Our goal here is a density of 6.892 g/cm³ for Cd3BN3 (P4/mmm), within 0.004 g/cm³. We vary the strain along [100] under uniaxial stress and calculate each setting with r2SCAN in the unnamed plane-wave code. We can only run calculations at -1, 0, +1 and +2 %, so those are the settings we have to work with.

We start at -1 % and get 6.923 g/cm³. Right now we are too high. Here the physics helps: stretching a crystal usually lowers its density. That points us to 0 %, which gives 6.895 g/cm³. That falls inside the tolerance around the target, and we are done after two runs.